### Selection among crystals of space group R-3m by bulk modulus

The task is to find, among 8 crystals of space group R-3m, one with a bulk modulus of 16.80 GPa ± 0.40 GPa. The candidates are calculated one after another with rVV10 in the unnamed plane-wave code. Earlier calculations have already determined the formation energy of each candidate. These values are listed here.

\begin{tabular}{lr}
\hline
candidate & formation energy (eV/atom) \\
\hline
PbAs2Te2S2 & -0.248 \\
Ga2TeSe2 & -0.305 \\
GeBiSbTe4 & -0.153 \\
Hf3TiTe8 & -0.709 \\
Sc2PbTe4 & -0.904 \\
GeSn3I8 & -0.837 \\
PbSb2Te2S2 & -0.354 \\
PbBi2Te2S2 & -0.438 \\
\hline
\end{tabular}

For crystals of space group R-3m, earlier results indicate that a higher formation energy mostly goes with a higher bulk modulus. The search uses this relation.

First, PbSb2Te2S2 is calculated, with a bulk modulus of 38.58 GPa. The result is above the target. The next candidate should have a lower formation energy, and GeSn3I8 (formation energy −0.837 eV/atom) gives 16.96 GPa. GeSn3I8 meets the target with 16.96 GPa, after two runs.